We search 9 crystals of space group I-4m2 for a band gap of 0.43 eV, allowing 0.10 eV. One candidate at a time is calculated with LDA in GPAW 26.7.0. The crystal structures had been relaxed with PBEsol before these calculations.

The mean atomic mass of each candidate is already known and is listed below.

\begin{tabular}{lr}
\hline
candidate & mean atomic mass (u) \\
\hline
Hf2SiGeO8 & 48.81 \\
AlSnBrN2 & 50.72 \\
Hg3Te2Se & 155.99 \\
Si2Sn & 58.29 \\
AlIn2Sb2N & 85.69 \\
KLiHgTe2 & 100.37 \\
YTaSi2O8 & 37.83 \\
Zn3Te2Se & 88.39 \\
Cd3Te2Se & 111.90 \\
\hline
\end{tabular}

Among crystals of space group I-4m2, a higher mean atomic mass mostly goes with a smaller band gap, as earlier results show. The search uses this to pick candidates.

The calculation for YTaSi2O8, the first candidate, gives 3.38 eV. This is too high, so the next candidate has a higher mean atomic mass: KLiHgTe2, at 100.37 u. It gives 0.43 eV. The match is within the tolerance, so the search over crystals is complete.